Lattice parameter c of LuNbO4 (P-4m2) as a function of pressure

The task is to locate the pressure for which the lattice parameter c of LuNbO4 (P-4m2) equals 5.3423 Å, with a tolerance of 0.0080 Å. All runs use PET-OMAD-S in UPET. Calculations are available only at 0, 1.5, 3, 4.5 and 6 GPa, so the question can be answered only for these settings.

A first calculation is made at 0 GPa and gives 5.4221 Å. Given that pressure usually shortens the lattice parameters, and that the present value is too high, the setting 3 GPa follows. Its result is 5.3719 Å. From a straight line through the latest two points, the target is expected at about 4.8 GPa. The next run therefore uses 4.5 GPa, the closest available setting, and yields 5.3403 Å. That value is acceptable, and the search is complete.